Question: what pressure gives MoB (Cmcm) a volume per atom of 10.262 Å³, within 0.020 Å³? Runs at several settings with r2SCAN in GPAW 26.7.0 answer it. The calculations are limited to 0, 2.5, 5 and 10 GPa, and no other settings are possible.

Run 1 is at 0 GPa. It gives 10.308 Å³. Current value: too high. Because pressure lowers the volume per atom, the search moves toward 5 GPa. Result: 10.152 Å³. A linear estimate through the two latest runs points to about 1.5 GPa. Taking the nearest setting, 2.5 GPa, we obtain 10.228 Å³. Result: no setting found. Between 0 GPa and 2.5 GPa there is no further setting to try, and the target 10.262 Å³ lies between their results without either being within the tolerance. Closest: 2.5 GPa, 10.228 Å³. Estimated crossing by a straight line: about 1.4 GPa.

The table below lists all runs described above, in the order in which they were made.

```
pressure (GPa)  volume per atom (Å³)
0                             10.308
5                             10.152
2.5                           10.228
```